The question addressed here is the uniaxial strain along z needed for the band gap of CdF2 (fluorite) to reach 2.82 eV within 0.01 eV. It is answered by PBE calculations run in the unnamed code. Calculations are available only at -3, -2.5, -2, -1.5, -1, -0.5, 0, +0.5, +1, +1.5, +2, +2.5 and +3 %.

Beginning at 0 %, the calculation returns 2.92 eV. This is too high, and a single run does not show which direction lowers it, so a second run is made at +3 %. It gives 2.77 eV. A straight line through the last two runs reaches the target at about +2.00 %. The nearest available setting is +2 %, which gives 2.82 eV. This satisfies the tolerance around the target 2.82 eV, and the search concludes after three runs.